## Choice of biaxial strain in the (001) plane for a target volume per atom of NbPO5 (P4/nmm)

Runs with PBE in VASP 6.6.1 determine at which biaxial strain in the (001) plane the volume per atom of NbPO5 (P4/nmm) comes to 12.50 Å³, within 0.01 Å³. The available settings are limited to -3, -2, -1 and 0 %.

We start at -3 % and obtain 12.45 Å³.

Because stretching a crystal usually gives it more volume, a value that is too low points to the next setting, -1 %. It gives 12.50 Å³.

With the target of 12.50 Å³ met within tolerance, no further run is needed. The search took two runs.